Calculations at the PBEsol level in VASP were used to locate the pressure at which La3Ag (P6_3/mmc) attains a lattice parameter a of 7.04 Å, to within 0.01 Å. Runs can be carried out only at 0, 1, 2 and 3 GPa, with no intermediate settings.

A first calculation at 0 GPa gives a value of 7.16 Å. So far the value is too high. It is known that pressure usually shortens the lattice parameters, and the search therefore continues with 1 GPa, for which we obtain 7.10 Å.

A straight line through the last two runs reaches the target at about 2.0 GPa. The nearest available setting is 2 GPa, which gives 7.06 Å. The value approaches the target but does not yet reach it. Going further, to 3 GPa, gives 7.01 Å. Between the neighbouring settings 2 GPa and 3 GPa, the result passes through the target of 7.04 Å, yet neither of them lies within the tolerance. The setting 2 GPa comes closest, giving 7.06 Å, and a straight line between the two results reaches the target at about 2.4 GPa.

A full record of these runs, arranged in the order in which they were performed, is given in the table that follows.

\begin{tabular}{lr}
\hline
pressure (GPa) & a (Å) \\
\hline
0 & 7.16 \\
1 & 7.10 \\
2 & 7.06 \\
3 & 7.01 \\
\hline
\end{tabular}